To find which of 8 crystals of space group R3m that contain phosphorus reaches a Young's modulus of 40.18 GPa (within 3.00 GPa), I calculated candidates one after the other using MACE-MPA-0 in MACE.

For each candidate, the volume per atom is known from previous calculations:

```
candidate    volume per atom (Å³)
In5As2P2N                    25.4
Al2In3As2P3                  25.2
Ag6SbPTe6                    29.3
Al7Sb3P4                     24.1
Al5B2As5P2                   19.9
InTlP2                       27.3
CaPCN                        19.6
Sc2Hf3PC4                    13.7
```

The guide here was a trend from earlier results for crystals of space group R3m that contain phosphorus, in which a larger volume per atom mostly comes with a lower Young's modulus.

Starting with Sc2Hf3PC4, I got a Young's modulus of 288.71 GPa. The value was above the target. Going to a larger volume per atom meant Ag6SbPTe6, at 29.3 Å³, which gave 17.49 GPa. The last two results, joined by a straight line, point to a volume per atom of about 28.0 Å³. Among those left, InTlP2 is closest with 27.3 Å³. Its result was 56.19 GPa. The search has come to an end without a match. Going by the results so far and the rule that guided the search, the crystal we want should have a volume per atom between 27.3 Å³ and 29.3 Å³, but none of the untried candidates falls in that range. The closest I got was InTlP2, at 56.19 GPa.